## The lattice parameter c of ScGaN2 (P3m1) as a function of pressure

The task is to find the pressure at which ScGaN2 (P3m1) has a lattice parameter c of 5.2255 Å, to within 0.0050 Å. Calculations with PBEsol, run in VASP, are used for this. The setting can take only the values 0, 1.5, 3 and 6 GPa, and each run uses one of these.

Starting at 0 GPa, the calculation gives 5.2350 Å. The current value is too high, and pressure usually shortens the lattice parameters. Accordingly, 1.5 GPa is chosen next. It gives 5.2115 Å. The target of 5.2255 Å falls between the results of two adjacent settings, 0 GPa and 1.5 GPa. Both miss the tolerance. The nearer result belongs to 0 GPa and is 5.2350 Å. On a straight line between the two results, the target is reached at about 0.6 GPa.